We search for the strain along [001] under uniaxial stress that brings the volume per atom of LuGa5Co (P4/mmm) to 16.88 Å³. The tolerance is 0.01 Å³. All runs use SevenNet-l3i5 in SevenNet. We can run at -3, -2, -1 and 0 %. No other settings are possible.

A run at 0 % comes first. It gives 17.01 Å³. The value so far is too high. We know that stretching a crystal usually gives it more volume. This points to -1 % as the next setting. It gives 16.96 Å³.

A straight line through the last two runs reaches the target at about -2.6 %. The nearest available setting is -3 %. It gives 16.88 Å³. This is within the tolerance of the target, 16.88 Å³. The search ends here, after three runs.